Using Quantum ESPRESSO 7.5 with PBE, I went through 10 crystals of space group R3m that contain chlorine one at a time to find one with a minimum direct gap of 3.693 eV, within 0.200 eV. For reference, the mean atomic mass of each candidate, known beforehand:

```
candidate   mean atomic mass (u)
Cs2HfI3Cl3                103.48
CsClO3                     43.27
LaCuPCl                    67.22
LaCuAsCl                   78.21
GaAgSbCl                   83.70
LaCuSbCl                   89.92
Cs2SnI3Cl3                 96.84
KClO3                      24.51
BaHfNCl                    91.32
NaLiICl                    48.07
```

For crystals of space group R3m that contain chlorine, previous results show the minimum direct gap is mostly smaller where the mean atomic mass is higher. We use this to pick the next candidate.

Starting with LaCuAsCl, the calculated minimum direct gap is 1.903 eV. Too low. Going to a lower mean atomic mass, I picked NaLiICl (48.07 u), which gives 3.315 eV. A straight line through the last two results puts the target at a mean atomic mass of about 40.00 u. Among the remaining candidates, CsClO3 comes nearest, at 43.27 u. It gives 5.344 eV. Nothing found after three runs. The goal was 3.693 eV, and the results point to a mean atomic mass somewhere between 43.27 u and 48.07 u. No candidate left to try sits in that range. The nearest value came from NaLiICl, with 3.315 eV.